The density of states near the Fermi level of 12 crystals that contain barium is computed candidate by candidate at the r2SCAN level in GPAW 26.7.0 until a value of 0.45 states/eV per atom within 0.01 states/eV per atom is obtained. Values of the mean nearest-neighbour distance from earlier calculations are given below for all candidates.

| candidate | structure | mean nearest-neighbour distance (Å) |
|---|---|---|
| BaPd2P2 | P4/mmm | 2.625 |
| Ba4BiSb | I4mm | 3.601 |
| BaRuO3 | cubic perovskite | 2.179 |
| Ba2NbO4 | I4/mmm | 2.236 |
| BaSrPb2O6 | P4mm | 2.280 |
| BaIr2B2 | I4/mmm | 2.387 |
| BaHfGe2Cl | Cc | 2.714 |
| BaAu2 | P6/mmm | 3.042 |
| BaInP | P6_3/mmc | 2.992 |
| Ba2TaPO6 | P4/mmm | 2.160 |
| BaSi | Cmcm | 2.963 |
| BaCaPd4Sb4 | I4/mmm | 2.873 |

Earlier results for crystals that contain barium show that a larger mean nearest-neighbour distance mostly goes with a higher density of states near the Fermi level, and this trend is used to guide the choice of candidates.

A value of 0.04 states/eV per atom is obtained for Ba2TaPO6, the first candidate. The result lies below the target, and the next candidate is therefore BaAu2, whose mean nearest-neighbour distance is larger at 3.042 Å. A value of 0.29 states/eV per atom is obtained. As the result is too low, Ba4BiSb is calculated next, its mean nearest-neighbour distance of 3.601 Å being larger. It yields 0.45 states/eV per atom. The target of 0.45 states/eV per atom is thus met by this crystal, and no further candidates were examined.